For Ge3SnO8 (Cmmm), the strain along [010] under uniaxial stress is varied until the density equals 6.34 g/cm³ within 0.01 g/cm³. All runs use rigid-ion Morse in LAMMPS 22 Jul 2025. Calculations are possible at -2.4, -1.2, 0, +1.2 and +2.4 % and at no other setting.

First, 0 % is tried, giving 6.42 g/cm³.

The value so far is too high. Since stretching a crystal usually lowers its density, +2.4 % was run next. It gave 6.32 g/cm³.

Since the target falls between the results at 0 % and +2.4 %, a setting between them, +1.2 %, is tried. It gives 6.37 g/cm³.

No available setting satisfies the tolerance. +1.2 % and +2.4 % are neighbours whose results enclose 6.34 g/cm³, but neither is close enough. +2.4 % is the closest, with 6.32 g/cm³. Linear interpolation between them gives about +1.9 %.

All runs described above are listed below in the order in which they were made.

| strain (%) | density (g/cm³) |
|---|---|
| 0 | 6.42 |
| 2.4 | 6.32 |
| 1.2 | 6.37 |